Finding the strain along [111] under uniaxial stress at which Mg2Si (antifluorite) reaches a target uniaxial stress

The question: at which strain along [111] under uniaxial stress does the uniaxial stress of Mg2Si (antifluorite) reach 2.7 GPa, within 0.3 GPa? We answer it with PBEsol calculations in VASP. Runs are possible only at -2.4, -1.2, +1.2 and +2.4 %.

At -1.2 %, the first run gives -1.3 GPa. The value so far is too low. Since more stretching needs more tensile stress, the next setting is +2.4 %. It gives 2.5 GPa. That is close enough to 2.7 GPa. We stop here.